## An ionisation energy to order: picking from films with (001) faces

The goal is a crystal with an ionisation energy of 4.68 eV, within 0.10 eV, from a pool of 10 films with (001) faces. Calculations with PBEsol, run in VASP 6.6.1, check the candidates one by one.

Earlier calculations supply one number per candidate, the band gap:

```
candidate     crystal structure    film  band gap (eV)
KSbF6(001)                Fm-3m   9.0 Å            5.4
HfO2(001)                rutile   6.4 Å            4.2
Cs2Te(001)                 Pnma   5.7 Å            1.5
KF(001)               rock salt  10.6 Å            5.3
GeTe(001)             rock salt   6.4 Å            0.4
Li2PtF6(001)           P4_2/mnm  13.7 Å            2.3
CaMoO4(001)              I4_1/a   8.5 Å            3.3
ZnO(001)              rock salt  12.8 Å            0.8
MgGeO2(001)                Pnma  15.1 Å            1.5
PbTe(001)             rock salt  12.9 Å            1.0
```

Among films with (001) faces, a larger band gap has mostly gone with a higher ionisation energy in earlier results, and the search uses this to pick candidates.

Calculated first, CaMoO4(001) yields an ionisation energy of 7.43 eV.

The value is above the target, so the next choice is ZnO(001), with a smaller band gap of 0.8 eV, and it gives 5.18 eV.

Since the result is too high, the search turns to GeTe(001), whose band gap is smaller at 0.4 eV. Its result is 4.70 eV.

The value lies within the tolerance, which makes this crystal the answer to the search.